**Memo: which of the films that contain hydrogen meets the wanted electron affinity**

I want to find which of the 8 films that contain hydrogen reaches an electron affinity of 1.11 eV, within 0.10 eV. To answer this I calculate one candidate at a time with PBE0@PBE in GPAW 26.7.0. All structures used here had already been relaxed with r2SCAN.

Earlier calculations give the band gap for each candidate, as follows.

```
candidate,crystal structure,film,band gap (eV)
CaGaGeH(11-20),P3m1,6.2 Å,1.41
H4BrN(110),P-43m,14.0 Å,5.69
KHF2(100),I4/mcm,8.4 Å,9.67
InHO2(100),Pmn2_1,8.3 Å,3.85
Li4HN(001),I4_1/a,12.3 Å,2.58
LiH(001),rock salt,4.0 Å,3.80
Na2PtH6(111),Fm-3m,12.5 Å,5.48
K2HBrO(100),P2_1/m,19.0 Å,5.70
```

Earlier results for films that contain hydrogen show that those with a larger band gap mostly have a smaller electron affinity. This relation guides the choice among the candidates.

First run: CaGaGeH(11-20), giving 3.18 eV.

That is too high, so the next candidate should have a larger band gap. I chose Na2PtH6(111), whose band gap is 5.48 eV. It gives 1.48 eV.

Linear estimate from the last two results: a band gap of about 6.37 eV. Nearest remaining candidate: K2HBrO(100), with 5.70 eV. Result: 0.53 eV.

Since the result is below the target, I picked a crystal with a smaller band gap: H4BrN(110), at 5.69 eV. It gives 1.13 eV.

H4BrN(110) meets the target with 1.13 eV, after four runs.